## Matching a target transverse speed of sound within a set of crystals that contain tungsten

Which of 12 crystals that contain tungsten has a transverse speed of sound of 4.058 km/s, within 0.070 km/s? To answer this, we run PET-OMat-S calculations in UPET 0.3.1, one candidate at a time.

Each candidate comes with a known mean atomic mass, listed in the table below.

| candidate | structure | mean atomic mass (u) |
|---|---|---|
| W2TeO9 | P4/mmm | 53 |
| WMoN2 | P-3m1 | 77 |
| V2Ni9W | R3m | 68 |
| NbW2CN2 | P-6m2 | 83 |
| TaWO5 | Amm2 | 64 |
| Ta2WMoP4 | P3m1 | 96 |
| WMo5N6 | C2/m | 62 |
| Co3W | Cu3Au type | 90 |
| TaNb2WP4 | Amm2 | 84 |
| W5MoN6 | P-6m2 | 92 |
| TaReW2 | F-43m | 184 |
| TaNbWSi6 | I4mm | 70 |

Earlier results for crystals that contain tungsten show that those with a higher mean atomic mass mostly have a lower transverse speed of sound. I use this to guide the choice.

For the first candidate, WMo5N6, we obtain 4.584 km/s. Since the last value is too high, the next candidate is Co3W, with a higher mean atomic mass of 90 u. We obtain 3.150 km/s. Drawing a straight line through the last two points, we find the target at a mean atomic mass of roughly 72 u. We choose TaNbWSi6, whose mean atomic mass of 70 u lies closest, and obtain 4.045 km/s. This matches 4.058 km/s within the tolerance, so the search ends here after three runs.